We search for the strain along [001] under uniaxial stress that gives TiWSi4 (Amm2) a volume per atom of 13.702 Å³ within 0.010 Å³. The volume per atom is calculated with PBEsol in VASP. Only the settings -3.6, -2.4, -1.2 and 0 % are available for calculation.

Run 1 is at 0 % and gives 13.783 Å³. The search has so far given a value that is too high. We used the fact that stretching a crystal usually gives it more volume to choose the next setting. That setting is -2.4 %. The result is 13.614 Å³. From a straight line through the last two results, the target lies at about -1.2 %. The next run is at -1.2 % and gives 13.700 Å³. This is within the tolerance. The search is complete.